**Selecting among crystals of space group Pmm2 by longitudinal speed of sound**

We look among 8 crystals of space group Pmm2 for one with a longitudinal speed of sound of 6.873 km/s, to within 0.080 km/s. Each candidate is calculated separately with MACE-MPA-0 in MACE 0.3.16.

The candidates and their known mean atomic mass are listed below.

```
candidate	mean atomic mass (u)
ZrTi2VSi8	38.5
LiInSi2O6	27.4
AlInSbP	73.6
MnFe2Ni7Pd2	65.9
TiTaCo5Ru	78.1
NbCrSiC	46.2
CoNiPd2	82.6
NaLaSn2O6	49.5
```

Among crystals of space group Pmm2, a higher mean atomic mass has mostly gone with a lower longitudinal speed of sound in earlier results, and this guides which candidate to try next.

The first candidate is NaLaSn2O6, and its longitudinal speed of sound comes out at 6.306 km/s. That is below the target, so the next candidate should have a lower mean atomic mass: NbCrSiC, whose mean atomic mass is 46.2 u. It gives 6.903 km/s. This crystal meets the target of 6.873 km/s within the tolerance, so it is the one we were looking for, found after two runs.